The target is a band gap of 3.37 eV for AlGaO3 (Cm), within 0.01 eV. I varied the biaxial strain in the (100) plane and calculated each setting with PBEsol in VASP. The runs are limited to -2.4, -1.6, -0.8 and 0 %.

I started at 0 %. That gives 3.18 eV. Since the first run already used a setting at the end of the range, there was nowhere to go but back. Its value had been too low. I moved to -1.6 %. That run gives 3.31 eV. A straight line through the last two runs reaches the target at about -2.34 %. The nearest available setting is -2.4 %, which gives 3.37 eV. This is close enough to 3.37 eV. The search ends after three runs.